Calculations with LDA in GPAW 26.7.0 are used to determine the strain along [010] under uniaxial stress at which the minimum direct gap of W4Se5S3 (Cm) comes to 1.14 eV, within a tolerance of 0.01 eV. Before these calculations, the crystal structures had been relaxed with a different method, namely PBE+D3(BJ). For this question we are restricted to runs at -3, -1.5, 0, +1.5 and +3 %.

The search opens with a run at 0 %, and the result is 1.23 eV.
The result is too high, but a single run leaves the direction open. A second calculation at +1.5 % gives 1.26 eV.
A linear estimate from the last two runs places the target at roughly -4.5 %, so the next run is at the nearest available setting, -3 %. It gives 1.14 eV.
This lies within the tolerance of the target, so the search ends here.